Sought: which of 9 crystals of space group Pmmm has a longitudinal speed of sound of 5.91 km/s, within 0.10 km/s. The longitudinal speed of sound is calculated with PBEsol in the unnamed code, one candidate at a time. Known mean nearest-neighbour distance of the candidates, from previous calculations:

| candidate | mean nearest-neighbour distance (Å) |
|---|---|
| VWB4 | 1.9257 |
| Ta2SiGe | 2.6025 |
| Sr2ScMnO5F | 2.0693 |
| PtIrWMo | 2.7198 |
| Sr2MnAlO5F | 2.0342 |
| MnZnNiRh | 2.5270 |
| NiCuO2 | 1.8719 |
| BaSrHfTiO6 | 2.1531 |
| Zn2NiCu | 2.5182 |

Earlier results for crystals of space group Pmmm show that those with a larger mean nearest-neighbour distance mostly have a lower longitudinal speed of sound. This was used to guide the choice.

The first candidate is Ta2SiGe, with a longitudinal speed of sound of 4.92 km/s.

Too low. Next comes Sr2ScMnO5F, whose mean nearest-neighbour distance is smaller (2.0693 Å). Result: 7.24 km/s.

The result is too high, so a crystal with a larger mean nearest-neighbour distance is taken next: Zn2NiCu, with 2.5182 Å. It gives 5.02 km/s.

To bring the result up, BaSrHfTiO6 is calculated next, with a smaller mean nearest-neighbour distance of 2.1531 Å. It gives 6.75 km/s.

No crystal was found after four runs. A mean nearest-neighbour distance between 2.1531 Å and 2.5182 Å is indicated by the results and by the rule that guided the search. No untried candidate lies in this interval. The nearest value obtained was 6.75 km/s, for BaSrHfTiO6.